The search covers 11 crystals of space group I-4 and seeks an effective electron mass of 0.263 mₑ, within 0.030 mₑ, using r2SCAN in VASP 6.6.1 for one candidate after another. Earlier calculations provide the band gap of every candidate. The table shows these values.

| candidate | band gap (eV) |
|---|---|
| ZnAg2SiTe4 | 1.060 |
| CsLiTeO4 | 3.687 |
| SiSnSe4 | 1.986 |
| YAlIn2N4 | 1.548 |
| HfSnS4 | 1.915 |
| AlPO4 | 6.488 |
| MgAg2GeSe4 | 0.969 |
| YHf2TaO8 | 4.333 |
| AlPSe4 | 1.693 |
| AlPS4 | 2.785 |
| SiGeSn2O8 | 2.397 |

In earlier results for crystals of space group I-4, the effective electron mass is mostly larger when the band gap is larger. The candidates are chosen with this in mind.

1. The first result, for MgAg2GeSe4, is 0.134 mₑ.
2. The value is too low, so YAlIn2N4, with a larger band gap of 1.548 eV, comes next and gives 0.271 mₑ.

The search ends here, after two runs, with this crystal as the answer.